## A target band gap among crystals of space group Amm2 that contain sulfur

We seek, among 8 crystals of space group Amm2 that contain sulfur, a crystal whose band gap is 2.119 eV, to within 0.090 eV. Candidates are calculated one after another with PBEsol in SIESTA 5.4.2. The crystal structures had been relaxed beforehand with a different method, PBE.

The table below lists the mean atomic masses of the candidates, which are already known.

```
candidate,mean atomic mass (u)
Zn4SeS3,54.6
Mg2Zn2SeS3,44.3
Cd3NiS4,65.5
Cd3CoS4,65.6
MgCdSn2PbS5,74.2
MgZn3SeS3,49.4
MnCd3S4,65.1
Mg3ZnSeS3,39.2
```

Among crystals of space group Amm2 that contain sulfur, a higher mean atomic mass has in earlier results mostly gone together with a smaller band gap. The search draws on this tendency.

The first candidate is MnCd3S4. Its band gap comes out as 0.659 eV. Too low a result points to a crystal with a lower mean atomic mass. The choice is MgZn3SeS3, with 49.4 u. It yields 1.900 eV. The last two results define a straight line. It reaches the target at a mean atomic mass of roughly 46.6 u, so Mg2Zn2SeS3, at 44.3 u, is next. Its value is 2.157 eV. This value is close enough to the target of 2.119 eV. The search among the crystals ends here.